**Finding the biaxial strain in the (001) plane that gives ZnIn2Se4 (I-4) a chosen volume per atom**

This search looks for the biaxial strain in the (001) plane that gives ZnIn2Se4 (I-4) a volume per atom of 26.71 Å³. The tolerance is 0.03 Å³. Each run uses PBEsol in VASP 6.6.1. Settings are fixed in advance. They are 0, +0.75, +1.5 and +2.25 %, and runs are possible at these only.

The first run is at 0 %. It gives 26.50 Å³. So far the result is too low. Since stretching a crystal usually gives it more volume, the search moves to +1.5 %. That run gives 26.87 Å³.

The last two runs suggest, on a straight line, a setting of about +0.85 %. The nearest available one is +0.75 %. At +0.75 %, the value is 26.69 Å³. That is close enough to 26.71 Å³. No further runs are needed.

The following table gathers every run from the text. Each appears in the order it was made.

| strain (%) | volume per atom (Å³) |
|---|---|
| 0 | 26.50 |
| 1.5 | 26.87 |
| 0.75 | 26.69 |